**Volume per atom of Mg4SiSnO8 (F-43m) as a function of share of Mg replaced by Zn**

At which share of Mg replaced by Zn does the volume per atom of Mg4SiSnO8 (F-43m) reach 10.306 Å³, within 0.010 Å³? Calculations with r2SCAN+D3(BJ)-ATM in the unnamed code answer this. Calculations can be done for 0, 25, 50, 75 and 100 % and for no other setting.

First run: at 100 %, the value is 10.558 Å³. The first run sat at the edge of the available settings. Its value came out too high. All remaining candidates lie on one side, and 50 % is next. It yields 10.436 Å³. The last change was in the right direction. It was too small, so 25 % comes next. It yields 10.370 Å³. Drawing a straight line through the last two results gives about 1 %. The nearest setting we can use is 0 %. There the value is 10.300 Å³. This falls within the tolerance of the target value, 10.306 Å³. The search ends after four runs.